Calculations with PBE in VASP 6.6.1 were used to establish at which biaxial strain in its plane the mean nearest-neighbour distance of PtSnS4 (single layer) comes to 2.4507 Å, with a tolerance of 0.0010 Å. Calculations are available only at -1, 0, +1 and +2 %.

Starting at 0 % gave 2.4373 Å. As the result is too low and stretching a crystal usually moves its atoms apart, the search was moved accordingly. With +1 %, 2.4443 Å was obtained. A straight line through the last two runs reaches the target at about +1.9 %. The nearest available setting, +2 %, gave 2.4513 Å. The target of 2.4507 Å is thereby met within the tolerance, and the search was stopped.